### Finding the biaxial strain in the (0001) plane that gives ScZnGaO4 (R3m) a chosen static permittivity

Using the unnamed code with r2SCAN, we search for the biaxial strain in the (0001) plane giving ScZnGaO4 (R3m) a static permittivity of 15.40, within 0.06. Any run has to use one of -0.75, 0, +0.75 and +1.5 %.

Starting at -0.75 %, the calculation yields 14.13. Because the first run already sat at one end of the range and came out too low, the search can only move to one side. With +0.75 %, the result is 14.87. From a straight line through the two latest results, the target should lie near +1.82 %. The closest setting, +1.5 %, gives 15.39. Since this falls within the tolerance, no further run is needed.